# Screening crystals of two elements for a chosen minimum direct gap

The question is which of 14 crystals of two elements has a minimum direct gap of 0.78 eV within 0.10 eV. To answer it, we calculate the minimum direct gap with PBE+D3 in GPAW 26.7.0, taking the candidates one by one.

Earlier calculations provide the volume per atom for each of the candidates, and we collect these values in the table that follows.

```
candidate    structure  volume per atom (Å³)
Cu2Se             R-3m                19.854
CdS          NiAs type                20.426
AlN           wurtzite                10.561
BSb        zinc blende                17.923
SrO          rock salt                17.198
InTe               R3m                35.935
Bi2Te3            R-3m                34.340
HgTe            P3_121                30.947
GaS           P6_3/mmc                22.175
AlP        zinc blende                20.603
CdS        zinc blende                24.967
Na3As            Fm-3m                21.811
Cu2O              R-3m                20.025
Cu2S              R-3m                19.125
```

For crystals of two elements, earlier results suggest that the volume per atom and the minimum direct gap tend to move in opposite directions: a larger volume per atom mostly comes with a smaller minimum direct gap. This helps us choose among the candidates.

Beginning with Na3As, we find a minimum direct gap of 0.32 eV. Since the value is too low, the search turns to a smaller volume per atom, choosing Cu2S (19.125 Å³). It gives 0.74 eV. This crystal thus meets the target of 0.78 eV within the tolerance, and the search is complete after two runs.